Search among crystals that contain antimony for a given band gap

The task is to find which of 11 crystals that contain antimony has a band gap of 1.35 eV, within 0.08 eV. The band gap is calculated for one candidate at a time with HSE06@PBE in GPAW 26.7.0. All calculations start from geometries relaxed with PBEsol. The mean atomic mass of each candidate, known beforehand, is given in the table below.

```
candidate            mean atomic mass (u)
AlPb2SbO6 (P4/mmm)                   65.9
Mg3Sb2 (C2/m)                        63.3
Mg3SbH3 (Pm-3m)                      28.2
Al2Ga2SbAs3 (P-4m2)                  67.5
Al6SbAs3P2 (Cm)                      47.5
KNa2Sb (Heusler)                     51.7
Al3GaSb4 (P-4m2)                     79.7
TaSbO5 (Amm2)                        54.7
AlIn2SbP2 (I-4m2)                    73.4
Na3SbS3 (R3c)                        41.0
Li4Zn4Sb3P (P-43m)                   57.1
```

For crystals that contain antimony, previous results indicate that the band gap is mostly smaller when the mean atomic mass is higher. This is used to order the candidates. The first calculation, for Na3SbS3, yielded 3.28 eV. The result exceeds the target. The next candidate is therefore AlIn2SbP2, whose mean atomic mass is higher at 73.4 u. Its result was 1.08 eV. A linear estimate from the last two results placed the target at a mean atomic mass of about 69.4 u. The nearest candidate left was Al2Ga2SbAs3 (67.5 u), which gave 1.40 eV. This identifies the crystal in question, and no further candidates were examined.